### The share of S replaced by Se at which K2S3 (Cmc2_1) reaches the volume per atom I was after

Using PBEsol in the unnamed code, I looked for the share of S replaced by Se at which the volume per atom of K2S3 (Cmc2_1) equals 26.625 Å³ to within 0.200 Å³. Only the following settings could be computed: 0, 33.3, 50, 83.3 and 100 %.

I began with 0 %, which gives 26.099 Å³.

Because I had started at an extreme setting and fallen short, there was only one direction left to go. I moved to 33.3 % and obtained 26.532 Å³. That result lies within the tolerance, so two runs were all it took.